The goal is a substitution energy of 1.58 eV, within 0.10 eV. The candidates are 12 point defects in crystals that contain hydrogen. We compute them one by one using PET-MAD-S 1.6 in UPET. First, the known values. Earlier calculations give each candidate's distance to the site's neighbours, as listed here.

| candidate | crystal structure | defect | mean distance to neighbours (Å) |
|---|---|---|---|
| ZrGaH3 | Cmcm | F-doped, cell of 30 atoms | 2.200 |
| Li4ZnH3N3 | Imm2 | Ga-doped, cell of 44 atoms | 1.979 |
| AcH2 | fluorite | N-doped, cell of 48 atoms | 2.453 |
| SrAlGeH | P3m1 | Hg-doped, cell of 72 atoms | 2.072 |
| SrGaGeH | P3m1 | Bi-doped, cell of 36 atoms | 2.648 |
| Hf2HC | R-3m | F-doped, cell of 28 atoms | 2.405 |
| Ca2NiH4 | Cmmm | Li-doped, cell of 28 atoms | 2.454 |
| NaHF2 | I4/mcm | Mg-doped, cell of 32 atoms | 2.197 |
| LuH2 | I4/mmm | Y-doped, −2% biaxial strain in the (001) plane, cell of 24 atoms | 2.196 |
| Mg2AsH | P4/mmm | Ge-doped, cell of 32 atoms | 2.762 |
| RbGaSbH | P3m1 | Si-doped, cell of 36 atoms | 2.469 |
| Y2H2C | P-3m1 | B-doped, cell of 30 atoms | 2.602 |

Among point defects in crystals that contain hydrogen, earlier results link the two properties. A larger distance to the site's neighbours mostly comes with a higher substitution energy. That guides the next choice.

We start with Ge-doped Mg2AsH. The result is 1.69 eV.

The result is too high, so the next distance to the site's neighbours should be smaller. Bi-doped SrGaGeH has 2.648 Å. It gives 4.29 eV.

The result for Bi-doped SrGaGeH moved away from the target. That goes against the rule of thumb. So the distance to the site's neighbours is not all that matters. Since the value exceeded the target, F-doped ZrGaH3 was chosen for its smaller distance to the site's neighbours of 2.200 Å. Its result was -3.35 eV.

The last two results define a straight line. That line reaches the target near a distance to the site's neighbours of 2.489 Å. So we take Si-doped RbGaSbH, at 2.469 Å, and get 1.63 eV.

This meets 1.58 eV within the tolerance. So the search has found its crystal.